Aim: find the biaxial strain in the (001) plane at which Co2NiCu (Pmm2) has a Fermi velocity of 2.577 ×10⁵ m/s, within 0.004 ×10⁵ m/s. Calculations with PBEsol in SIESTA. Available settings for the runs: -3.6, -2.4, -1.2 and 0 %. No other values can be run.

Starting at -3.6 %, the result is 2.523 ×10⁵ m/s. The starting setting was the end of the available range, and its value was too low. The search can move in one direction only. Next: -2.4 %, giving 2.547 ×10⁵ m/s. The last two runs, joined by a straight line, put the target near -0.9 %. At -1.2 %, the nearest setting, the result is 2.578 ×10⁵ m/s. The target was 2.577 ×10⁵ m/s, and this result is within tolerance. Done.